The question here is which biaxial strain in the (001) plane brings the density of CsCl (rock salt) to 3.398 g/cm³, with a tolerance of 0.010 g/cm³. The runs were done with PBEsol in VASP. Keep in mind that runs can be done only at -2, -1, 0, +1 and +2 %.

Starting at −2 %, we get 3.523 g/cm³.

Our value is too high. It is known that stretching a crystal usually lowers its density. Following that, we try −1 % and obtain 3.462 g/cm³.

A linear estimate from the last two runs puts the target near 0.0 %. We run at 0 %, the closest setting available, and get 3.404 g/cm³.

The result lies within the tolerance, and the search is done after three runs.